Using UPET with PET-OMAD-S, we determine the biaxial strain in the (0001) plane at which the mean nearest-neighbour distance of HgZnTe2 (R3m) comes to 2.6683 Å, allowing a tolerance of 0.0010 Å. Runs are limited to -2, -1, 0, +1 and +2 %, and no intermediate settings are available.

At -1 %, the starting point, the result is 2.6752 Å. Physically, stretching a crystal usually moves its atoms apart. As the value so far is too high, the next run was made with -2 %, which yields 2.6679 Å.

This agrees with the target of 2.6683 Å within the tolerance, and the search ends after two runs. From an interpolation between the runs, exactly 2.6683 Å would lie near -1.95 %.